The question for this part of the work was at what biaxial strain in the (001) plane the density of RbAuSe (Cmcm) comes to 6.19 g/cm³, within 0.01 g/cm³. We answered it with PBEsol calculations in VASP. Our runs are restricted to -2, -1, 0, +1 and +2 %, which means any answer must come from among these points.

We began at 0 % and obtained 6.26 g/cm³. The value obtained so far was too high, and since stretching a crystal usually lowers its density, the search moved to +2 %, which gave 6.11 g/cm³. Drawing a straight line through the two most recent results puts the target near +0.9 %. We therefore chose +1 %, which is as close as the settings allow, and found 6.19 g/cm³. This lies within the tolerance, so the search ended here after three runs.